# Matching a prescribed maximum zone-centre phonon frequency without LO shift within crystals that contain nitrogen

Among 10 crystals that contain nitrogen, one with a maximum zone-centre phonon frequency without LO shift of 1363.6 cm⁻¹ within 20.0 cm⁻¹ is sought. Candidates are calculated one after another using vdW-DF-C09 in SIESTA. From earlier calculations, the candidates have the following values of bulk modulus.

```
candidate     structure  bulk modulus (GPa)
Ni2CN            P4/mmm              292.29
AlN               P-6m2              120.05
MgSnN2             P3m1              112.08
HfNF       half-Heusler              206.55
MgGeN2             R-3m              184.54
B2PN              P-6m2              105.92
LiZnN      half-Heusler              161.80
Ti3NbN4           Pm-3m              308.18
ZnSiN2              R3m              176.92
Al2PN               R3m              110.76
```

Among crystals that contain nitrogen, a higher bulk modulus has in earlier results mostly gone together with a lower maximum zone-centre phonon frequency without LO shift, and the selection follows this relation.

The initial calculation, for AlN, yields 841.6 cm⁻¹. Since the result is too low, B2PN is chosen next for its lower bulk modulus (105.92 GPa). Its calculation yields 1355.8 cm⁻¹. This crystal is therefore the one sought, and the search ends.